Which of 15 films that contain sulfur has a minimum direct gap of 0.782 eV within 0.100 eV? The minimum direct gap is calculated with PBEsol in Quantum ESPRESSO 7.5, one candidate at a time.

From earlier calculations, the candidates have the following mean nearest-neighbour distances.

```
candidate       crystal structure                    film  mean nearest-neighbour distance (Å)
Sn5Se4S(11-20)               R-3m                   8.4 Å                                2.726
CaCdS2O8(010)                Amm2                  10.4 Å                                1.623
MgS(110)                rock salt                   7.3 Å                                2.453
HgS(110)              zinc blende                  10.4 Å                                2.496
HfSO(001)                   P2_13                   8.4 Å                                2.143
BaCSNCl(010)               P2_1/m                   9.1 Å                                1.951
Cd3Te2S(10-10)                  –  12 Å, S at the surface                                2.639
Pb4TeSe2S(100)               C2/m                  14.2 Å                                2.846
CsTlP2S6(100)                Imm2                  14.2 Å                                2.285
Pb3SeS2(110)               I4/mmm                   9.0 Å                                2.882
PbS(110)                rock salt                   4.2 Å                                2.699
Zn3SO2(110)                Cmc2_1                  10.2 Å                                1.997
MgCd2S3(11-20)               P3m1                   8.2 Å                                2.434
BaCaS2(11-20)                R-3m                   6.3 Å                                2.847
Pb2SeS(11-20)                P3m1                   4.2 Å                                2.739
```

Among films that contain sulfur, a larger mean nearest-neighbour distance has mostly gone with a smaller minimum direct gap in earlier results. The choice is guided by this.

For the first candidate, CsTlP2S6(100), the minimum direct gap is 1.697 eV.

Since the result is too high, we turn to a larger mean nearest-neighbour distance and take Cd3Te2S(10-10) (2.639 Å). It gives 1.001 eV.

Linearly, the last two results point to a mean nearest-neighbour distance of about 2.750 Å. Among the remaining candidates, Pb2SeS(11-20) (2.739 Å) is closest. It gives 1.562 eV.

Contrary to the rule of thumb, the result moved away from the target with Pb2SeS(11-20). Factors other than the mean nearest-neighbour distance play a role, and we go on. Being too high, the result calls for a larger mean nearest-neighbour distance. Pb3SeS2(110), with 2.882 Å, gives 0.798 eV.

This result is within tolerance of the target, so this is the crystal sought.